Goal: a mean nearest-neighbour distance of 2.042 Å for VCrMo2N4 (P-6m2), within 0.002 Å, by tuning the shear strain between [11-20] and [0001]. Calculations: PBEsol in Quantum ESPRESSO 7.5. I can only run the calculations at 0, +1.8, +3.6 and +5.4 %.

Run 1 at 0 %: 2.058 Å. My starting point was already at the end of the range, and the result there was too high. That leaves only one direction to go, so the next run was +1.8 %, which gave 2.042 Å. Good enough: the result is within tolerance, and I made two runs in total.